Lattice parameter c of Si5C7 (Amm2) versus pressure: search for a target value

Target: a lattice parameter c of 16.179 Å for Si5C7 (Amm2), within 0.001 Å. The pressure is varied, and each run is calculated with LDA in CP2K. Only the settings 0, 0.5, 1, 1.5 and 2 GPa are accessible to the calculations.

At 0 GPa, the first run yields 16.166 Å. With the value of the first run too low at the extreme setting, the search can proceed in one direction only. It continues with 0.5 GPa, giving 16.167 Å.

The change went the right way but fell short, so the next run is at 1 GPa, giving 16.169 Å. The step was too small. Going further, to 2 GPa, gives 16.179 Å. The result is within tolerance, which ends the search after four runs.